**Finding the biaxial strain in the (001) plane that gives TaNb2N3 (Pmn2_1) a target in-plane stress**

This search looks for the biaxial strain in the (001) plane that brings the in-plane stress of TaNb2N3 (Pmn2_1) to −12.598 GPa within 1.000 GPa, using VASP 6.6.1 with PBE. The settings available for a run are -1.6, -0.8, +0.8 and +1.6 %, and nothing in between.

Our first setting is +1.6 %, which gives 10.912 GPa. The current result is too high. It is known that more stretching needs more tensile stress, so the search continues with +0.8 %. This gives 5.621 GPa. Drawing a straight line through the last two points puts the target near −1.95 %. We run at −1.6 %, the closest setting we can use, and get −12.136 GPa. Since the value is within the tolerance, the workflow stops at this point.